### Pressure as a means to set the band gap of H4C5 (P2_1/c)

At which pressure does the band gap of H4C5 (P2_1/c) come to 3.561 eV, within 0.008 eV? This is answered with TASK in VASP. The structures used here come from an earlier relaxation with HSE06+D3. The available runs are limited to 0, 0.5, 1 and 1.5 GPa.

The first run, at 1 GPa, gives 3.610 eV. This is too high. One run does not show which way to go. So a second run is made at 0.5 GPa. It gives 3.663 eV.

A straight line through the last two points crosses the target at about 1.46 GPa. The run at 1.5 GPa, the nearest setting, gives 3.559 eV. This lies close enough to the target of 3.561 eV. The search stops after three runs.